At which share of S replaced by Se does the volume per atom of WS2 (R3m) come to 18.13 Å³, within 0.10 Å³? Calculations with PET-OMat-S+D3(BJ), run in UPET, are used to find out. Runs can be carried out at 0, 25, 50, 75 and 100 %, and nowhere in between.

At 50 %, the first calculation gives 18.78 Å³. This lies above the target. To establish the direction, a second run is carried out at 25 %, which gives 18.19 Å³. As this is within the tolerance around the target, the search ends.